Using LDA in CP2K 2026.2, we look for the thickness of a film with (010) faces that gives Cd3HgTe4 (Cm) an ionisation energy of 5.623 eV, within 0.010 eV. Before these calculations were made, the structures were relaxed with PBEsol, a different method. For this question the available settings are 4.6, 6.9, 9.2 and 11.5 Å, and the answer must be drawn from among them.

The search starts at 11.5 Å, where the calculation gives 5.378 eV. The first run used a setting at one end of the available range, and its value came out too low. Only the settings on one side of it therefore remain, and the next is 9.2 Å, which gives 5.450 eV.

The last step went the right way but not far enough, so the next run is made further on, at 4.6 Å. It gives 5.629 eV. This is close enough to the target, and no further run is needed.